## Target volume per atom: a search through crystals that contain iron

Calculations with PBEsol in CP2K 2026.2 were run on 9 crystals that contain iron, one at a time, to find one whose volume per atom reached 17.65 Å³ within 0.10 Å³.

Known beforehand, the mean atomic mass of each candidate is listed below.

<table>
<tr><th>candidate</th><th>structure</th><th>mean atomic mass (u)</th></tr>
<tr><td>TiFe2Sn</td><td>Heusler</td><td>69.6</td></tr>
<tr><td>GaFe3C</td><td>Pm-3m</td><td>49.9</td></tr>
<tr><td>BiFeO3</td><td>cubic perovskite</td><td>62.6</td></tr>
<tr><td>FeSi</td><td>P2_13</td><td>42.0</td></tr>
<tr><td>Ta4Fe4BiSb3</td><td>P-43m</td><td>126.8</td></tr>
<tr><td>BiFeO3</td><td>R3c</td><td>62.6</td></tr>
<tr><td>AlFeNiRh</td><td>Pmmm</td><td>61.1</td></tr>
<tr><td>V2FeW</td><td>Heusler</td><td>85.4</td></tr>
<tr><td>Ba2FePbO6</td><td>Fm-3m</td><td>63.4</td></tr>
</table>

For crystals that contain iron, earlier results showed mean atomic mass and volume per atom rising together: where the mean atomic mass was higher, the volume per atom was mostly larger as well. The candidates were chosen accordingly. The search began with BiFeO3 (cubic perovskite). Result: 11.38 Å³. To bring the value up toward the target, a higher mean atomic mass was tried: Ta4Fe4BiSb3, at 126.8 u, which gave 17.59 Å³. The value fell within the tolerance, so the search ended with this crystal.